Calculations with PET-OMAD-S in UPET 0.3.1 are used to determine the biaxial strain in the (0001) plane at which the strain normal to the plane of Si5Ge (P3m1) equals −0.4 %, within a tolerance of 0.1 %. Runs are available at -2, -1, +1 and +2 % and at no other settings.

Starting at −1 %, the value comes out as 0.4 %.

The value obtained so far is too high. Since a crystal that is stretched in a plane usually gets thinner across it, the next run uses +1 %, which gives −0.4 %. Since this is within the tolerance, the search is complete.